## On finding a specified density among crystals that contain selenium

The question is which of 11 crystals that contain selenium has a density of 5.724 g/cm³, within 0.100 g/cm³. The density is calculated for one candidate at a time with r2SCAN in VASP.

The table below gives the known mean atomic mass of every candidate.

| candidate | structure | mean atomic mass (u) |
|---|---|---|
| Zr2Sn2SeS7 | Cm | 60.3 |
| Au2HgSiSe4 | I-42m | 117.3 |
| Sn3TeSeS | P3m1 | 99.1 |
| AlGa3Cd2Se8 | C2 | 78.1 |
| Nb2Se5 | I4/mmm | 83.0 |
| Ta4GaTe4Se4 | F-43m | 124.6 |
| CuAgHgSnSe4 | Aem2 | 100.8 |
| MgHg3SeS3 | Pm | 100.2 |
| MgHgSe2 | P6_3mc | 95.7 |
| Mg5TeSe4 | I4/m | 56.5 |
| NaSc2AgTe3Se | P4/mmm | 85.3 |

For crystals that contain selenium, previous calculations indicate that the density is mostly higher where the mean atomic mass is higher. The candidates are selected on this basis.

The search begins with CuAgHgSnSe4. Its density is 6.284 g/cm³.

This is too high, so a crystal with a lower mean atomic mass is taken next: Sn3TeSeS, with a mean atomic mass of 99.1 u. It gives 5.803 g/cm³.

This is the crystal that was looked for, and the search stops here.